**Matching a target elastic constant C12 within crystals of space group I-42m**

The task is to find, among 10 crystals of space group I-42m, one with an elastic constant C12 of 100 GPa to within 4 GPa. I run PET-OMat-S in UPET for one candidate after another.

From earlier calculations I already have the volume per atom for every candidate:

| candidate | volume per atom (Å³) |
|---|---|
| BeCd3O4 | 13.712 |
| Zr2HfVO8 | 11.245 |
| BeAl2SiP4 | 18.868 |
| Al2GaAsN4 | 12.132 |
| Mg3BeO4 | 10.767 |
| MgAg2SiSe4 | 25.824 |
| Li3BiO4 | 12.485 |
| TaCu3Se4 | 22.310 |
| BeAl2SiAs4 | 21.466 |
| BeAl2SiN4 | 9.588 |

The choice follows what earlier results show for crystals of space group I-42m, namely that the elastic constant C12 tends to fall as the volume per atom rises.

My first run is for Zr2HfVO8, and the result is 167 GPa. That is too high, so I take a crystal with a larger volume per atom next: BeAl2SiAs4, whose volume per atom is 21.466 Å³. It gives 46 GPa. Since this falls short, the next candidate should have a smaller volume per atom. I choose BeCd3O4, at 13.712 Å³, and get 100 GPa. This is the crystal I was looking for, so the search ends here.